## Adjusting the share of Cd replaced by Zn to set the shear modulus of LiCdAs (half-Heusler)

For LiCdAs (half-Heusler), we searched for the share of Cd replaced by Zn yielding a shear modulus of 35.4 GPa within 0.6 GPa, with each run calculated at the PBE level in GPAW. Runs can be carried out only at 25, 50, 75 and 100 %, with no intermediate settings.

The search starts at 75 % with a result of 36.9 GPa. As the value exceeds the target and one run alone gives no indication of direction, we tried 100 % next and obtained 40.2 GPa.

The value moved away from the target. Going in the opposite direction, to 25 %, gives 29.8 GPa. Since the target falls between the values at 25 % and 75 %, we chose 50 %, which lies in between, and obtained 34.0 GPa. Between the neighbouring settings 50 % and 75 %, the result passes through the target of 35.4 GPa, yet neither of them lies within the tolerance. The setting 50 % comes closest, giving 34.0 GPa, and a straight line between the two results reaches the target at about 62 %.